Matching a required shear modulus within a set of crystals that contain osmium

Among 14 crystals that contain osmium, one is sought whose shear modulus equals 48 GPa within 4 GPa. The candidates are calculated one after the other with PET-OMat-S in UPET. The volume per atom of each candidate is known from earlier calculations and is listed below.

```json
[
  {"candidate": "MnGaPtOs", "structure": "F-43m", "volume per atom (Å³)": 14.36},
  {"candidate": "Fe6RuOsC8", "structure": "R3", "volume per atom (Å³)": 8.93},
  {"candidate": "RuOs3P8", "structure": "C2/m", "volume per atom (Å³)": 14.91},
  {"candidate": "CoOsSb4", "structure": "P2/m", "volume per atom (Å³)": 21.30},
  {"candidate": "KOs2S6", "structure": "Fd-3m", "volume per atom (Å³)": 24.68},
  {"candidate": "Al8FeRuOs2", "structure": "Pm", "volume per atom (Å³)": 13.94},
  {"candidate": "Lu3ScOs8", "structure": "P3m1", "volume per atom (Å³)": 17.44},
  {"candidate": "OsAsP", "structure": "P2_12_12", "volume per atom (Å³)": 16.22},
  {"candidate": "Pt2Os", "structure": "Immm", "volume per atom (Å³)": 15.10},
  {"candidate": "YOs2ReSi2", "structure": "Cmmm", "volume per atom (Å³)": 16.55},
  {"candidate": "FeNi2OsB4", "structure": "Pm", "volume per atom (Å³)": 8.55},
  {"candidate": "LaOs3Si2", "structure": "P6/mmm", "volume per atom (Å³)": 17.09},
  {"candidate": "Y4MgScOs2", "structure": "R-3m", "volume per atom (Å³)": 22.47},
  {"candidate": "In6FeOs", "structure": "Pmn2_1", "volume per atom (Å³)": 22.37}
]
```

The choice is guided by earlier results for crystals that contain osmium: where the volume per atom is larger, the shear modulus mostly takes a smaller value. The first crystal calculated is OsAsP, with a result of 115 GPa. To lower the result, the search moves to a larger volume per atom: KOs2S6, with 24.68 Å³, gives 27 GPa. The last two results, joined by a straight line, point to a volume per atom of about 22.66 Å³. The nearest candidate left is Y4MgScOs2 (22.47 Å³), which gives 17 GPa. The rule of thumb fails for Y4MgScOs2, whose result moved away from the target. The volume per atom is thus not decisive on its own, and further candidates are calculated. To raise the result, the search moves to a smaller volume per atom: Lu3ScOs8, with 17.44 Å³, gives 59 GPa. As the value exceeds the target, the next candidate should have a larger volume per atom. This is CoOsSb4, at 21.30 Å³, which gives 71 GPa. For CoOsSb4, the result moved in the wrong direction, which shows that the volume per atom is not the sole guide. The search is continued. As the value exceeds the target, the next candidate should have a larger volume per atom. This is In6FeOs, at 22.37 Å³, which gives 45 GPa. This lies within the tolerance, and the crystal is accordingly the one sought.